Workflow record: mean nearest-neighbour distance of BeS (wurtzite) controlled by pressure

The question was which pressure gave BeS (wurtzite) a mean nearest-neighbour distance of 2.08 Å, within 0.01 Å. It was answered with calculations using PET-OMat-S in UPET 0.3.1. Calculations could be carried out only at 0, 5, 10 and 20 GPa.

The search began at 0 GPa, which gave 2.11 Å.

Because pressure usually brings the atoms closer together, a result that was too high indicated which side to search next. The workflow ran 10 GPa and obtained 2.05 Å.

Following a straight line through the last two points, the target was expected at about 5.0 GPa. The next run, at 5 GPa, gave 2.08 Å.

With the result within the tolerance around the target of 2.08 Å, the search was complete after three runs.